Adjusting biaxial strain in the (001) plane to reach a target minimum direct gap in MgZnAl4O8 (F-43m)

The question is at which biaxial strain in the (001) plane the minimum direct gap of MgZnAl4O8 (F-43m) reaches 4.24 eV, within 0.01 eV. Calculations with PBE in VASP 6.6.1 are used to answer it. The accessible settings are limited to 0, +0.75, +1.5 and +2.25 %, and the answer is therefore confined to these values.

The series began at 0 %, with a result of 4.31 eV. Because the first run was made at the extreme setting and its result was too high, the search can proceed in one direction only. The run at +1.5 % followed and gave 4.17 eV. A linear estimate from the last two results places the target near +0.75 %. The run at +0.75 %, the closest setting available, gave 4.24 eV. The target is thus met within the tolerance, and the search concludes.